### Tuning the mean nearest-neighbour distance of W5MoN6 (P-6m2) by pressure

Using GPAW with PBE, the search determines the pressure at which the mean nearest-neighbour distance of W5MoN6 (P-6m2) equals 2.170 Å, within a tolerance of 0.002 Å. The available settings are 0, 5, 10 and 20 GPa, and runs at any other setting are not possible.

The first run, at 0 GPa, gives 2.185 Å. It is known that pressure usually brings the atoms closer together. With the value so far too high, the workflow continues on the side this indicates and calculates 5 GPa, which yields 2.177 Å. Drawing a straight line through the two most recent results puts the target near 9.4 GPa, so the next run uses the closest available setting, 10 GPa, and obtains 2.169 Å. Since the result falls inside the tolerance, the search is complete after three runs.